The aim is to find the strain along [001] under uniaxial stress at which W2MoO9 (Cmmm) has a density of 5.547 g/cm³, to within 0.010 g/cm³. Calculations use r2SCAN+rVV10 in the unnamed code. Runs are possible only at -1.5, 0, +1.5 and +3 %.

The search begins at 0 %, which gives 5.664 g/cm³. The last result is too high, and stretching a crystal usually lowers its density. The next setting is +3 %. It yields 5.522 g/cm³.

The results at 0 % and +3 % bracket the target. We run at +1.5 % and get 5.593 g/cm³. No available setting meets the target. The results for the neighbouring settings +1.5 % and +3 % bracket 5.547 g/cm³, but both lie outside the tolerance. +3 % comes closest, at 5.522 g/cm³. Between the two, a straight line gives about +2.5 %.

The following table gives every run in sequence.

```json
[
  {"strain (%)": 0, "density (g/cm³)": 5.664},
  {"strain (%)": 3, "density (g/cm³)": 5.522},
  {"strain (%)": 1.5, "density (g/cm³)": 5.593}
]
```